Target: a volume per atom of 25.845 Å³ for ZnCu2GeTe4 (I-4), within 0.100 Å³. Calculations with r2SCAN in VASP search over pressure. Available settings for runs: 0, 1.5, 3, 4.5 and 6 GPa, and none in between.

The first run, at 0 GPa, gives 27.185 Å³.

Because pressure lowers the volume per atom, a value that is too high points to 3 GPa. That setting gives 25.875 Å³.

That is close enough to 25.845 Å³, within tolerance, so no further run is made.